We want the uniaxial strain along z that brings the energy above the undeformed crystal of CdS (wurtzite) to 6.5 meV/atom, allowing 0.3 meV/atom either way. Calculations with PBEsol in the unnamed code settle this. Calculations are only available at the following settings: -3, -2.4, -1.8 and -0.6 %.

At -0.6 %, the first run gives 0.3 meV/atom. So far the result is too low. We know that the energy rises as the crystal is deformed further, and that points the search toward -1.8 %. The run with -1.8 % gave 2.4 meV/atom.

The last step helped but did not go far enough, so we move on to -2.4 %. The result there is 4.3 meV/atom. The last step went the right way but not far enough, so we go further, to -3 %. That gives 6.7 meV/atom. That falls within the tolerance, which finishes the search after four runs.